BN (wurtzite): bulk modulus as controlled by pressure

The question addressed here is what pressure gives BN (wurtzite) a bulk modulus of 385 GPa, to within 3 GPa. Each step is a calculation with PET-OMAD-S, carried out in UPET 0.3.1. The available settings are limited to 0, 4, 8 and 16 GPa.

A first calculation at 16 GPa returns 435 GPa. The first run used a setting at one end of the available range, and its value was too high. Only settings on one side therefore remain, and the next is 8 GPa, which gives 404 GPa. Drawing a straight line through the last two results puts the target near 3.1 GPa. At 4 GPa, the nearest setting available, the value is 385 GPa. This meets the target within the tolerance, and the search finished after three runs.